Here the goal is a band gap of 3.14 eV for MgO (P4_2/mnm), to within 0.06 eV, by adjusting the thickness of a film with (100) faces. I did the calculations with AM05 in SIESTA. I took the crystal structures from an earlier relaxation with PBE and did not relax them again. The only settings I can do runs at are 5.6, 8.3, 11.1 and 13.9 Å.

First I tried 5.6 Å. That gives 4.13 eV. With the first run placed at one end of the range of settings and its result too high, all remaining candidates lie on a single side. Among them, 11.1 Å comes next, and it gives 2.97 eV.

The target falls between 5.6 Å and 11.1 Å. At 8.3 Å, between them, I get 3.15 eV. That falls inside the tolerance, and the search took three runs in total.